This problem asks for the biaxial strain in the (100) plane that brings the mean nearest-neighbour distance of CuBiTeSe (Pmc2_1) to 2.5521 Å, within 0.0004 Å. Each run is a PBE calculation in GPAW. Calculations can be carried out only at the following settings: 0, +1, +2 and +3 %.

The initial calculation at 0 % yields 2.5437 Å.
With the value too low, the choice of the next setting follows from physics: stretching a crystal usually moves its atoms apart. The run at +1 % gives 2.5457 Å.
The last step went in the right direction but not far enough, so the next run is made further on, at +2 %. It gives 2.5491 Å.
Taking the last two runs and assuming a straight line, the target is expected near +2.9 %. The nearest possible setting is +3 %, and it gives 2.5520 Å.
This is within the tolerance, and the search ends here.